Screening crystals that contain tungsten by their density

The task is to find, among 11 crystals that contain tungsten, a crystal whose density is 12.99 g/cm³, allowing a deviation of 0.20 g/cm³. We calculate the candidates one after another with PET-MAD-S 1.6 in UPET. We already know the mean atomic mass of all candidates. It is listed below.

```
candidate    structure  mean atomic mass (u)
WO3             P6/mmm                  58.0
WP2             Cmc2_1                  81.9
Ba2CaWO6          I4/m                  59.5
LiLaW2O8           I-4                  53.5
TiWO4             Cmmm                  49.3
WMoC          P2_12_12                  97.3
Ti2Ta4WC7           Cm                  77.7
ZrWS4               Pc                  67.2
TiCu2W            P4mm                  89.7
WS2              Fd-3m                  82.7
Ti5W3Si6Ge2       Pmm2                  69.0
```

Among crystals that contain tungsten, a higher mean atomic mass has mostly gone together with a higher density in earlier results. This helps us decide which candidate to try next.

1. A first calculation is made for WO3. The result is 6.46 g/cm³.
2. Because this is too low, the next run is for TiCu2W, a crystal with a higher mean atomic mass (89.7 u). It yields 10.73 g/cm³.
3. The result falls short of the target. Following the rule of thumb, we move to a higher mean atomic mass and calculate WMoC, whose mean atomic mass is 97.3 u. The result is 12.99 g/cm³.

Its value matches the target of 12.99 g/cm³ within the tolerance, so this crystal is the one we sought.